For NiPtSi2 (Pmc2_1), the pressure required to bring the lattice parameter c to 5.239 Å, within 0.006 Å, was established by a series of PBEsol calculations with the unnamed code. No runs are possible at settings other than 0, 5, 10 and 15 GPa.

At 0 GPa, a value of 5.346 Å was obtained. The value obtained so far was too high. Since pressure usually shortens the lattice parameters, the search moved to 10 GPa, which gave 5.269 Å. A straight line through the last two runs reaches the target at about 13.9 GPa. The nearest available setting, 15 GPa, gave 5.236 Å. With this value, the target is reproduced within the tolerance, and the search was terminated.